Setting the mean nearest-neighbour distance of Li2TaNbO6 (P4/m) through the pressure

Runs with PBEsol in VASP 6.6.1 are to find the pressure at which the mean nearest-neighbour distance of Li2TaNbO6 (P4/m) is 2.039 Å, within 0.001 Å. Settings other than 0, 2, 4, 6 and 8 GPa cannot be run.

First run at 0 GPa: 2.047 Å.

So far the value is too high. It is known that pressure usually brings the atoms closer together, so the next run uses 4 GPa and gives 2.032 Å.

The last two points, joined by a straight line, give about 2.1 GPa. Closest available is 2 GPa, giving 2.039 Å.

This lies within tolerance. No further runs are needed.